Target: mean nearest-neighbour distance of Si5SnC6 (C2) equal to 1.881 Å, tolerance 0.003 Å. Variable: pressure. Method: r2SCAN. Program: GPAW 26.7.0. Runs are available only at the following settings: 0, 5, 10, 15 and 20 GPa.

The first run is made at 0 GPa and gives 1.907 Å. Because pressure usually brings the atoms closer together, and the value obtained so far is too high, the search moves to 5 GPa. This run gives 1.893 Å. A straight line through the last two runs reaches the target at about 9.3 GPa. The nearest available setting is 10 GPa, which gives 1.880 Å. This meets the target within the tolerance, which concludes the search.

Runs, in chronological order:

```
pressure (GPa)	mean nearest-neighbour distance (Å)
0	1.907
5	1.893
10	1.880
```